Goal: find the strain along [001] under uniaxial stress at which the density of states near the Fermi level of HfWO4 (P4/mmm) reaches 0.728 states/eV per atom, within 0.008 states/eV per atom. Calculations with WC in GPAW 26.7.0 answer this. Before these runs, all structures were relaxed using PBEsol. The settings open to us are limited to -1.5, -0.75, 0, +0.75 and +1.5 %.

First run at 0 % gives 0.684 states/eV per atom.

That is too low, and one run does not show which way to go, so a second run is made at +0.75 %. It gives 0.728 states/eV per atom.

Target reached within the tolerance after two runs, so no further runs are needed.